Crystals of space group F-43m: a search by elastic constant C44

We search 15 crystals of space group F-43m for one with an elastic constant C44 of 25 GPa, allowing 4 GPa either way. Each candidate is calculated on its own, with PET-OMat-S in UPET 0.3.1. The table below lists the volume per atom for each candidate, taken from earlier calculations.

| candidate | volume per atom (Å³) |
|---|---|
| TaW2Mo | 16.472 |
| ErYCdAg | 24.883 |
| MnAgPtGe | 16.052 |
| FeMo4S8 | 18.021 |
| Mg2CdPb | 25.172 |
| GdScIr4 | 17.648 |
| Hf5SnN8 | 13.361 |
| CrFeCoAg | 13.987 |
| KNdMgHg | 31.191 |
| AlFeNiAg | 13.765 |
| FeCoNi2 | 11.149 |
| MgTiTlAg | 19.661 |
| LaGdCo4 | 15.709 |
| ScAlCdAu | 19.103 |
| Ti2CoSi | 13.624 |

For crystals of space group F-43m, a larger volume per atom mostly goes with a lower elastic constant C44, as earlier results show. That helps us decide which candidate to try.

1. We begin with LaGdCo4, and the result is 8 GPa.
2. Too low. So we look for a smaller volume per atom and choose Ti2CoSi, at 13.624 Å³. Its result is 52 GPa.
3. A linear estimate based on the last two results points to a volume per atom of about 14.903 Å³. We pick CrFeCoAg, whose volume per atom of 13.987 Å³ is nearest among the remaining crystals, and get 30 GPa.

Here the search comes to an end without a hit. To see why, look at the range: based on what we have computed and the rule behind the search, the volume per atom should sit between 13.987 Å³ and 15.709 Å³. Every candidate still left lies outside it. Of the crystals we did compute, CrFeCoAg came closest, with 30 GPa.